Adjustment of share of Zr replaced by Hf to reach the required lattice parameter a of Zr (P6/mmm)

For Zr (P6/mmm), the share of Zr replaced by Hf was sought at which the lattice parameter a equalled 4.9554 Å to within 0.0040 Å. All runs used PET-OMAD-S in UPET 0.3.1. The available runs covered 0, 16.7, 50, 83.3 and 100 %, and nothing in between or beyond.

Run one was done at 0 % and gave 4.9835 Å.

Since the first run was already at the limit of the range and gave too high a value, the remaining settings all lay in one direction. 50 % was selected next. Result: 4.9475 Å.

The target lay between the results at 0 % and 50 %, so 16.7 % was run next. It gave 4.9666 Å.

No setting met the tolerance. The target of 4.9554 Å lay between the results for the neighbouring settings 16.7 % and 50 %, but neither result was close enough. The closest was 50 %, with 4.9475 Å. Linear interpolation between the two put the target at about 36 %.